To find the strain along [0001] under uniaxial stress for which the minimum direct gap of Al2GaIn3N6 (P3m1) equals 1.284 eV within 0.008 eV, we run a series of HSE06@PBE calculations in GPAW. All calculations start from structures that had already been relaxed with PBEsol. The calculations are limited to a fixed set of settings, namely -3, -2, -1 and 0 %.

The first run, at 0 %, gives 1.226 eV. With the first run already at an end of the range and its value too low, there was just one direction left to go. Moving that way to −2 % gave 1.336 eV. A linear estimate from the last two results puts the target near −1.1 %. We therefore run at −1 %, the closest available setting, and obtain 1.285 eV. This is close enough to the target of 1.284 eV, within the tolerance, and the search ends after three runs.